Screening crystals of three elements for a prescribed band gap

A crystal with a band gap of 1.3 eV within 0.2 eV is sought among 16 crystals of three elements. The calculations, performed one candidate at a time, employ LAK in VASP. Structural relaxation preceded the present calculations and was carried out with PBE. The candidates and their known mean atomic mass are listed as follows.

| candidate | mean atomic mass (u) |
|---|---|
| Cd3BiAs (Cmme) | 124.2 |
| PbSO3 (P2_1/m) | 57.5 |
| AlIn3N4 (Pmm2) | 53.4 |
| HfTiN (Cmmm) | 80.1 |
| Hf3MoN2 (Amm2) | 109.9 |
| Fe2BiP (P-6m2) | 87.9 |
| ZrHfO4 (Cmmm) | 55.6 |
| Li3CuF6 (R-3) | 19.8 |
| PdPt3Ge4 (Pm) | 122.8 |
| TiTa3C4 (Pmmm) | 79.8 |
| ZrHf3N4 (Cmmm) | 85.3 |
| HfSn3O8 (Pmmm) | 55.2 |
| Si6GeSn (R3m) | 45.0 |
| KBiO2 (R-3m) | 70.0 |
| LuTaO4 (P2/c) | 70.0 |
| NiCO3 (R-3c) | 23.7 |

For crystals of three elements, prior data suggest that the mean atomic mass and the band gap move in opposite directions: a higher mean atomic mass mostly coincides with a smaller band gap. This relation is used to guide the search.

For the first candidate, HfSn3O8, the calculation yields 2.3 eV. This result is too high, so a crystal with a higher mean atomic mass is chosen next: KBiO2, with a mean atomic mass of 70.0 u. It gives 1.4 eV. This identifies the crystal sought, and no further candidates need to be examined.